### Identifying a crystal with a prescribed maximum zone-centre phonon frequency without LO shift among crystals of space group Pmm2

Among 13 crystals of space group Pmm2, one with a maximum zone-centre phonon frequency without LO shift of 767 cm⁻¹ within 20 cm⁻¹ is sought. Candidates are calculated one after the other with PET-MAD-S 1.6 using UPET 0.3.1.

Values of the mean nearest-neighbour distance, obtained in earlier calculations, are available for all candidates and are given below.

```
candidate      mean nearest-neighbour distance (Å)
AlGa5As4P2                                    2.42
ZrTaSiGe                                      2.65
Si2GeSn                                       2.45
Zn4TeSe2S                                     2.43
GaBAsP                                        2.15
TaWMo2As4                                     2.56
TiWCN                                         2.16
ScAl3N4                                       1.92
AlGaIn2Bi2As2                                 2.62
GaIn7As4P4                                    2.53
Al3BN4                                        1.74
Al2In2Bi3P                                    2.63
Al4SbAs3                                      2.49
```

For crystals of space group Pmm2, previous results suggest that the mean nearest-neighbour distance and the maximum zone-centre phonon frequency without LO shift tend to move in opposite directions: those with a larger mean nearest-neighbour distance mostly have a lower maximum zone-centre phonon frequency without LO shift. This serves as a guide in the present search.

Starting with AlGaIn2Bi2As2, the calculated maximum zone-centre phonon frequency without LO shift is 307 cm⁻¹.

This value is too low, so a crystal with a smaller mean nearest-neighbour distance is considered next: ScAl3N4, whose mean nearest-neighbour distance is 1.92 Å. It gives 768 cm⁻¹.

The result matches the target of 767 cm⁻¹ within the tolerance, so this crystal is identified as the one sought.